Thickness of a film with (11-20) faces as a route to a target surface energy in VWCN (R3m)

Which thickness of a film with (11-20) faces gives VWCN (R3m) a surface energy of 2.014 J/m², within 0.010 J/m², is determined here by calculations with MACE-MPA-0 in MACE 0.3.16. Runs could be performed at 4.5, 6, 7.5 and 9 Å and at no other settings.

A first calculation at 9 Å gives 1.994 J/m².

With the first run placed at the extreme end of the range and its result too low, the search could only move in one direction. 7.5 Å was therefore tried next, giving 2.018 J/m². Since this is within the tolerance of the target value, the search was complete after two runs.